We want to find the biaxial strain in the (0001) plane at which Ga2InN3 (P6_3mc) has a volume per atom of 13.078 Å³, to within 0.010 Å³. The calculations are done with PBE in VASP 6.6.1. No settings other than -1.5, -1, -0.5 and 0 % can be used for a run.

At 0 %, the first calculation gives 13.171 Å³.

Known from physics: stretching a crystal usually gives it more volume. With the current value too high, the search moves to −0.5 % and obtains 13.074 Å³. This is within tolerance. The answer is −0.5 %, where the value is 13.074 Å³ (target 13.078 Å³, two runs in total).